Calculations with PET-OMAD-S in UPET are used to find, among 11 crystals that contain cadmium, one whose volume per atom equals 34.18 Å³ within 0.70 Å³. One candidate is calculated at a time. For every candidate, the mean atomic mass is available in advance, as shown here.

```
candidate,mean atomic mass (u)
CdPb2Te3 (P-3m1),152
CdCu2SnTe4 (I-4),109
ZnCd3Cu4Ag4 (Pmm2),91
Cd4Se3S (P-4m2),90
Mg2CdHg2Te5 (C222),120
Cd3Ge3B2C2 (P-6m2),60
Cd2SnPb2S5 (R3m),92
CdCu4HgSn2Te8 (Amm2),114
CdSe (NiAs type),96
TaZnCdN3 (C2/m),67
Ti4AlCdC2 (P-6m2),44
```

In earlier results for crystals that contain cadmium, the volume per atom was mostly larger when the mean atomic mass was higher. This tendency is used to select among the candidates. The first calculation, for Cd2SnPb2S5, yields 22.75 Å³. This result is too low. A crystal with a higher mean atomic mass is therefore next. This is Mg2CdHg2Te5, with a mean atomic mass of 120 u. It gives 34.01 Å³. This crystal is the one that was sought, and the search ends here.